At which biaxial strain in the (0001) plane does the maximum zone-centre phonon frequency without LO shift of AlBiO3 (R-3) come to 717.90 cm⁻¹, within 2.00 cm⁻¹? Calculations with PBE+D3(BJ) in the unnamed code answer the question. Runs exist only at the following settings: -1.2, 0, +1.2 and +2.4 %.

The search begins at +2.4 %, which gives 675.45 cm⁻¹. The search opens at the extreme setting, and the result falls short of the target. Settings on one side are all that is left, and the next run, at 0 %, yields 705.76 cm⁻¹. A linear estimate from the last two runs puts the target near -1.0 %. We run at -1.2 %, the closest setting available, and obtain 718.59 cm⁻¹. This lies within the tolerance, so the search stops.